Goal: find which of 12 crystals of 5 elements comes to a formation energy of -0.4410 eV/atom, within 0.1000 eV/atom. I ran PBEsol in Quantum ESPRESSO, one candidate after another.

Earlier calculations already give the volume per atom for all candidates. Here they are:

```
candidate              volume per atom (Å³)
K2Ga2TeSO2 (Pmm2)                     22.68
Sc3Al3GaBN8 (Pm)                      11.38
Ti2NbVCr2N6 (P-3m1)                    9.10
TaNb2SbC2S2 (Pmn2_1)                  14.35
ZrHfTiGeO8 (I-4)                      10.45
ScAl4GaIn2O12 (P1)                    11.21
RbBe2BO3F2 (R32)                      12.61
HfTi4Ta2VSi8 (Cmmm)                   14.71
Ti3CoNi2Si2Ge (Pm)                    12.92
SrCaTiMnO6 (Pmmm)                     11.02
Ti2Al2Cu2PtRh (P-4m2)                 13.85
Ti2WMoSi4Ge4 (C2)                     14.34
```

The choice follows a trend seen earlier among crystals of 5 elements, where a larger volume per atom mostly goes with a higher formation energy. I began with SrCaTiMnO6 and got -2.8104 eV/atom. That is too low, so next is a crystal with a larger volume per atom: HfTi4Ta2VSi8, with 14.71 Å³. It gives -0.4807 eV/atom. That matches the target of -0.4410 eV/atom within the tolerance, so this crystal is the one, found after two runs.